**Screening crystals that contain oxygen for a chosen band gap**

I look among 13 crystals that contain oxygen for one with a band gap of 6.0 eV, to within 0.2 eV. Each candidate is calculated in turn with HSE06 in VASP. I did not relax the structures with the method used for these numbers. They were relaxed with PBEsol first. The mean atomic mass is already known for every candidate:

```
candidate             structure  mean atomic mass (u)
Ba4HfTi2SnO12            I4/mmm                    57
PbBiO3         cubic perovskite                    93
TiZnO3                      R-3                    32
CaMgSiCO6                    R3                    20
TaVO5                      I4mm                    45
Sr2ZrTiO6                 Fm-3m                    41
SiGeSn2O8                  Immm                    39
TiSi3O8                    P3m1                    22
TaVO5                      Cmcm                    45
ZrHfTiGeO8                   P2                    43
ZrHfPb2O6                P4/mmm                    78
RbCaHfNbO6                F-43m                    49
AgH2ClO                    Cmcm                    32
```

Among crystals that contain oxygen, a higher mean atomic mass has mostly gone with a smaller band gap in earlier results, so I let the mean atomic mass guide my choice.

I begin with PbBiO3 and get 0.0 eV. That is below the target. I move to a lower mean atomic mass and take TiSi3O8 (22 u), which gives 6.0 eV. That is within tolerance: TiSi3O8 gives 6.0 eV. Total: two runs.